# Data for Al11Ga (Amm2): mean nearest-neighbour distance against shear strain between [010] and [001]

At which shear strain between [010] and [001] does the mean nearest-neighbour distance of Al11Ga (Amm2) reach 2.78 Å, within 0.01 Å? This is determined by calculations with PBEsol in VASP. No settings other than 0, +1.12, +2.25 and +3.38 % were considered in the calculations.

First, a run at 0 % is performed, giving 2.82 Å. The extreme setting used first gave too high a value. Consequently, only the settings on one side were left to be tried, and the run with +1.12 % followed, yielding 2.81 Å. The direction of the last step was correct, but the step was too small. A run at +2.25 %, further in the same direction, gives 2.80 Å. The last step did not go far enough, although in the right direction. The next run is made at +3.38 %, yielding 2.78 Å. The target 2.78 Å is thereby reached within the tolerance, and no further runs were made.